# Search for the pressure that sets the lattice parameter c of Ga8Se5S3 (P3m1)

At what pressure does the lattice parameter c of Ga8Se5S3 (P3m1) reach 31.376 Å, within 0.050 Å? Calculations with rVV10 in the unnamed plane-wave code are used to answer this. The available settings are limited to 0, 0.5, 1 and 2 GPa.

We start at 0 GPa, which gives 31.710 Å. The value so far is too high. Since pressure usually shortens the lattice parameters, the next setting is 1 GPa, which gives 31.158 Å. A linear estimate from the last two runs places the target near 0.61 GPa. The closest setting that can be run is 0.5 GPa, and it gives 31.404 Å. This run is within the tolerance, and the search concludes after three runs.